Which strain along [100] under uniaxial stress gives Al2Ga2As3P (Cm) a mean nearest-neighbour distance of 2.3981 Å? We accept results within 0.0010 Å. The calculations use VASP with r2SCAN. Only a fixed set of settings can be used. These are -2, -1, 0, +1 and +2 %.

The first run, at 0 %, gives 2.4114 Å. With the value too high, and knowing that stretching a crystal usually moves its atoms apart, we choose -1 %. This run gives 2.4050 Å. A linear estimate puts the target at about -2.1 %. We choose the nearest setting, -2 %. The run gives 2.3980 Å. It is within the tolerance. So three runs were enough to reach the target.